The question addressed is which of 8 crystals of space group P4/nbm reaches a lattice parameter a of 5.15 Å, within 0.02 Å. The lattice parameter a is obtained candidate by candidate from PET-OMAD-S calculations in UPET.

The candidates are listed below together with their mean atomic mass, which is known beforehand.

```
candidate  mean atomic mass (u)
BiVO4                      54.0
PtPb4                     204.8
VSbO4                      39.4
HfTiO4                     48.4
HfSnO4                     60.2
Ta4BC                     124.4
ZrTiO4                     33.8
ZrHfO4                     55.6
```

For crystals of space group P4/nbm, earlier results indicate that the lattice parameter a is mostly larger where the mean atomic mass is higher. This trend is used to choose the next candidate.

HfTiO4 is calculated first. Its lattice parameter a is 5.04 Å.

Since the result is too low, the search moves to a higher mean atomic mass. The candidate HfSnO4, whose mean atomic mass is 60.2 u, gives 5.15 Å.

It is thus the crystal that was sought, and the search ends here.